Identifying a crystal of specified minimum direct gap among crystals that contain gallium

The question addressed is which of 11 crystals that contain gallium reaches a minimum direct gap of 0.9 eV, within 0.1 eV. The minimum direct gap is obtained candidate by candidate from HSE06@PBE calculations in GPAW. The geometries were taken from an earlier relaxation with r2SCAN.

Known values of the mean atomic mass are listed for each candidate in the table below.

| candidate | structure | mean atomic mass (u) |
|---|---|---|
| Al5GaP6 | Cm | 33 |
| AlGaIn6Te8 | Amm2 | 113 |
| AlGa2N3 | I-4m2 | 35 |
| MgGa2N2F2 | F-43m | 33 |
| GaN | zinc blende | 42 |
| Ga7BAs8 | Pm | 69 |
| Ga5InP6 | Cm | 54 |
| Ga3InAs4 | I-42m | 78 |
| Ga2S3 | R-3 | 47 |
| AlGa4As5 | R3m | 68 |
| YGaP2 | P-4m2 | 55 |

The choice of candidates is guided by earlier results for crystals that contain gallium, in which a higher mean atomic mass mostly accompanies a smaller minimum direct gap.

For Ga2S3, the first candidate, the minimum direct gap comes out as 1.6 eV. Since the result is too high, the search moves to a higher mean atomic mass. The candidate AlGa4As5, whose mean atomic mass is 68 u, gives 1.4 eV. The value is above the target. A higher mean atomic mass is therefore sought, and Ga3InAs4 (78 u) is calculated next, giving 0.9 eV. It is thus the crystal that was sought, and the search ends here.